## Which of the crystals of four elements has the minimum direct gap we need

Goal: find, among 11 crystals of four elements, a crystal whose minimum direct gap is 2.77 eV give or take 0.10 eV. Method: PBE+rVV10L, code: VASP 6.6.1, one crystal per run. Before these calculations, all structures had been relaxed with PBEsol.

Each candidate's mean atomic mass is known in advance and given below.

```
candidate   structure  mean atomic mass (u)
YNbPb2O6        Fm-3m                  69.2
Ba2HfTiO6      P4/mmm                  59.7
Y2TaNbO8           C2                  48.3
BaCdSbF        P4/nmm                  97.6
Cs2LiAgCl4       P4mm                  65.3
Zn2GaCuS4       I-42m                  49.0
Li2ZrMoO6          R3                  29.7
Li2ZrWO6           R3                  38.5
BaCdBiF        P4/nmm                 119.4
Ti2SnPbO6      P4/mmm                  51.8
InCuSn2P4         I-4                  67.5
```

Earlier results for crystals of four elements show that those with a higher mean atomic mass mostly have a smaller minimum direct gap. We use this to guide the choice among the candidates.

First up is InCuSn2P4, with a result of 0.24 eV. The result is below the target. We move to a lower mean atomic mass and pick Li2ZrMoO6 (29.7 u), which gives 2.77 eV. That meets the target of 2.77 eV within the tolerance, and the search stops here.